Calculations with LDA in ABINIT are used to find the share of W replaced by Ta at which the mean nearest-neighbour distance of W (bcc) equals 2.712 Å to within 0.005 Å. Only the settings 0, 25, 50, 75 and 100 % were available for the runs.

Starting at 100 %, the calculation gives 2.810 Å. A value that is too high at an end of the range leaves just one direction to go. So the search moves to 50 %. This run gives 2.754 Å. Since the last step did not go far enough, 25 % comes next, giving 2.732 Å. A straight line through the last two runs reaches the target at about 2 %. The nearest available setting is 0 %, and it gives 2.712 Å. With this value inside the tolerance, the search is complete after four runs.